Which of these 9 films that contain tantalum has a density of states near the Fermi level of 1.17 states/eV per atom, within 0.03 states/eV per atom? To find out, I calculate the density of states near the Fermi level for one candidate at a time with PBE in Quantum ESPRESSO. From earlier calculations, the mean nearest-neighbour distance of each candidate is already known. Here they are:

| candidate | crystal structure | film | mean nearest-neighbour distance (Å) |
|---|---|---|---|
| TiTaAlC(11-20) | R3m | 7.7 Å | 2.26 |
| TaWN2(11-20) | P3m1 | 7.7 Å | 1.99 |
| TaIrSi2(100) | Pmn2_1 | 6.2 Å | 2.46 |
| TaWO4(010) | Cmmm | 3.6 Å | 1.98 |
| Ta2Au(001) | – | 10 Å, Au at the surface | 2.84 |
| Hf2Ta3C5(110) | I4/mmm | 6.8 Å | 2.20 |
| TaWMo(11-20) | P3m1 | 4.5 Å | 2.59 |
| Ta2VC3(001) | Immm | 4.7 Å | 2.14 |
| TaPtWSi2Ge(100) | – | 8 Å, Pt at the surface | 2.64 |

What helps here is that, for films that contain tantalum, earlier results show a larger mean nearest-neighbour distance mostly going with a higher density of states near the Fermi level. I picked candidates on that basis. The first calculation, for TaWN2(11-20), gave 0.42 states/eV per atom. The value is too low, so the next choice was TaWMo(11-20), whose mean nearest-neighbour distance is larger at 2.59 Å. It came out at 1.22 states/eV per atom. The linear estimate from the last two results is a mean nearest-neighbour distance of about 2.55 Å. The remaining candidate nearest to that is TaIrSi2(100), at 2.46 Å, and it gave 0.64 states/eV per atom. To answer your question: we did not find a match. The rule guiding the search, together with what we have computed, puts the mean nearest-neighbour distance of the wanted crystal somewhere from 2.46 Å to 2.59 Å. None of the candidates we have not yet tried lies in that window. The nearest result was that of TaWMo(11-20), with 1.22 states/eV per atom.